**The volume per atom of Co9Cu5 (Amm2) and the biaxial strain in the (001) plane that delivers it**

The question is simple: for which biaxial strain in the (001) plane does the volume per atom of Co9Cu5 (Amm2) come to 10.99 Å³, within a margin of 0.02 Å³? Calculations with PBEsol in VASP supply the answer. Only certain settings are open to the calculations here, namely 0, +1.2, +2.4 and +3.6 %.

A first calculation at 0 % comes out at 10.70 Å³.

So far the value is too low. Since stretching a crystal usually gives it more volume, the next setting to try is +1.2 %, which gives 10.85 Å³.

Drawing a straight line through the two most recent results puts the target near +2.3 %. We run at +2.4 %, the closest setting on offer, and get 11.00 Å³.

Close enough to the target of 10.99 Å³, that result ends the search.

Below, the runs are listed one by one, in the same order as they were performed.

| strain (%) | volume per atom (Å³) |
|---|---|
| 0 | 10.70 |
| 1.2 | 10.85 |
| 2.4 | 11.00 |